You wanted to know at which pressure Sr2ZrO4 (I4/mmm) has a density of 5.21 g/cm³, to within 0.02 g/cm³. I ran PET-MAD-S 1.6 in UPET 0.3.1 at several settings to find out. Keep in mind that the calculations can only be done at 0, 4, 8 and 12 GPa.

First I tried 0 GPa and got 5.07 g/cm³.

With the current value too low, and given that pressure raises the density, the sensible next step was 4 GPa. It produced 5.22 g/cm³.

Since that falls inside the tolerance, no further runs were needed. In total it took two runs.